The aim here is to find the biaxial strain in the (001) plane that gives InN (zinc blende) a mean nearest-neighbour distance of 2.138 Å, within 0.001 Å. I ran the calculations with PET-OMAD-S+D3(BJ) in UPET 0.3.1. The settings are limited to -4.5, -3, -1.5 and 0 %, so any run has to use one of them.

At −1.5 %, the first run gave 2.140 Å. The value so far is too high. Since stretching a crystal usually moves its atoms apart, I moved to −3 %, which gave 2.134 Å. No setting met the tolerance. The target of 2.138 Å lies between the results for −3 % and −1.5 %, which are neighbouring settings, but neither result is close enough. The closer of the two is −1.5 %, at 2.140 Å. A straight line between the two results reaches the target at about −2.0 %.